At what biaxial strain in the (11-20) plane does the band gap of GaN (wurtzite) reach 2.22 eV within 0.04 eV? Runs with r2SCAN in VASP settle this. Calculations are available only at 0, +1.2, +2.4 and +3.6 %, so the answer must be chosen from these settings.

A first calculation at 0 % yields 2.31 eV. The value from the first run, made at a limiting setting, exceeds the target. The search therefore continues on the only side left, where +2.4 % gives 1.87 eV. The runs at 0 % and +2.4 % fall on either side of the target. A run at +1.2 %, lying between the two, gives 2.10 eV. The search ends without a match. Neighbouring settings 0 % and +1.2 % give results on either side of 2.22 eV, neither within the tolerance. Of the two, 0 % comes closest with 2.31 eV. Interpolating linearly between them gives about +0.5 % for the target.